This search looks for the number of layers that gives ZrSe2 (CdI2 type) a mean nearest-neighbour distance of 2.7030 Å, with a tolerance of 0.0005 Å. All runs use MACE-MPA-0+D3(BJ) in MACE. Runs are available only at 1, 2, 3 and 5 layers.

The search starts at 3 layers, which gives 2.6927 Å.
Since the value is too low and its trend unknown, the next run goes to 1 layer and gives 2.7029 Å.
This lies within the tolerance of the target, so the search ends.